We have 11 crystals of space group P-6m2 that contain selenium and want one with a lattice parameter a of 4.3029 Å, allowing 0.0200 Å. Calculations with PBE+D3 in CP2K 2026.2 are made for one candidate at a time.

The following table gives the mean atomic mass of all candidates, known before the search begins.

```
candidate  mean atomic mass (u)
Al2SeS                    41.25
GaInTeSe                  97.78
GaInSe2                   85.62
In2SeS                    85.17
InSe                      96.90
GaTlTeSe                 120.17
Ca2SeS                    47.80
GaHgTeSe                 119.22
GaAuTeSe                 118.32
Ga2SeS                    62.62
GaSe                      74.35
```

A useful guide comes from earlier results for crystals of space group P-6m2 that contain selenium. Those with a higher mean atomic mass mostly have a larger lattice parameter a, so we pick candidates with this in mind. First we calculate InSe and find 4.0728 Å. We fall short of the target, so the next candidate is GaHgTeSe, with a higher mean atomic mass of 119.22 u. Its result is 4.3050 Å. This is the crystal we were looking for, and the search ends here after two runs.